A search among films with (11-20) faces for a chosen electron affinity

Using PBEsol in GPAW, I calculated the electron affinity for one candidate at a time, to find which of 10 films with (11-20) faces reaches 1.660 eV within 0.090 eV. The structures were not relaxed in these calculations but had been relaxed with PBE before.

Earlier calculations provide the band gap for all of the candidates, which I list here.

<table>
<tr><th>candidate</th><th>crystal structure</th><th>film</th><th>band gap (eV)</th></tr>
<tr><td>LiNbS3(11-20)</td><td>R3c</td><td>9.5 Å</td><td>1.161</td></tr>
<tr><td>MgCd3Te2Se2(11-20)</td><td>P3m1</td><td>6.8 Å</td><td>1.807</td></tr>
<tr><td>CsRbICl(11-20)</td><td>R3m</td><td>7.7 Å</td><td>3.358</td></tr>
<tr><td>Al2AsP(11-20)</td><td>P3m1</td><td>4.0 Å</td><td>2.052</td></tr>
<tr><td>GaInAsP(11-20)</td><td>P3m1</td><td>8.3 Å</td><td>1.416</td></tr>
<tr><td>Al2GaAsP2(11-20)</td><td>P3m1</td><td>7.9 Å</td><td>1.196</td></tr>
<tr><td>MgZn2SeS2(11-20)</td><td>P3m1</td><td>7.9 Å</td><td>2.374</td></tr>
<tr><td>Be2Cd2TeS3(11-20)</td><td>P3m1</td><td>7.8 Å</td><td>1.675</td></tr>
<tr><td>SiC(11-20)</td><td>wurtzite</td><td>7.7 Å, H-capped</td><td>2.917</td></tr>
<tr><td>GaInAs2(11-20)</td><td>P3m1</td><td>6.3 Å</td><td>0.864</td></tr>
</table>

The search was guided by a trend seen in earlier results for films with (11-20) faces, namely that a larger band gap mostly comes with a smaller electron affinity.

1. Starting with LiNbS3(11-20), I obtained an electron affinity of 5.226 eV.
2. That is too high, so I took a crystal with a larger band gap next: CsRbICl(11-20), with a band gap of 3.358 eV. It gave 1.712 eV.

This crystal is therefore the one sought, found after two runs.